## Finding a target formation energy among crystals of space group P4/mmm

Which of 13 crystals of space group P4/mmm has a formation energy of -2.48 eV/atom, within 0.10 eV/atom? We calculate the formation energy one candidate at a time with r2SCAN in VASP 6.6.1. The table below lists the mean nearest-neighbour distance for each candidate, taken from earlier calculations.

| candidate | mean nearest-neighbour distance (Å) |
|---|---|
| Al2TeSe | 2.964 |
| HfSiO4 | 2.055 |
| Tl2SnPbF6 | 2.523 |
| ZnSnS2 | 2.718 |
| K2TiMoO6 | 2.082 |
| ZrHf2Pb3O9 | 2.232 |
| TiTaVAl5 | 2.734 |
| Sr2TiVO6 | 2.094 |
| YSc5N6 | 2.232 |
| BaMg2Pb | 3.339 |
| ScBi2S4I | 2.776 |
| HfTaGe2 | 2.649 |
| KNb4O5F | 2.171 |

To choose candidates, we use a trend from earlier results: among crystals of space group P4/mmm, a larger mean nearest-neighbour distance mostly comes with a higher formation energy. A first calculation for BaMg2Pb yields -0.11 eV/atom. The value lies above the target, so the next candidate has a smaller mean nearest-neighbour distance: HfTaGe2 at 2.649 Å, giving -0.30 eV/atom. That is too high, so we take a crystal with a smaller mean nearest-neighbour distance: HfSiO4, with 2.055 Å. It gives -2.60 eV/atom. A linear estimate from the last two results suggests a mean nearest-neighbour distance of roughly 2.086 Å. The closest remaining candidate is K2TiMoO6 (2.082 Å), which yields -2.52 eV/atom. This meets the target -2.48 eV/atom, so this crystal is the one we look for. The search ends after four runs.